Calculations in Quantum ESPRESSO with rev-vdW-DF2 are used here. They should find the biaxial strain in the (0001) plane at which GeBi3SbTe7 (P3m1) reaches a mean nearest-neighbour distance of 3.0392 Å, within 0.0030 Å. For this search, the available settings are -3, -1.5, 0, +1.5 and +3 %. Values in between cannot be calculated.

At 0 %, the first run gives 3.0694 Å. We know that stretching a crystal usually moves its atoms apart. The current value is too high. This points to −1.5 % as the next setting. The result is 3.0542 Å. Next comes a linear estimate. The last two runs point to about −3.0 %. At −3 %, the closest setting, the result is 3.0393 Å. It meets the tolerance. In total the search took three runs.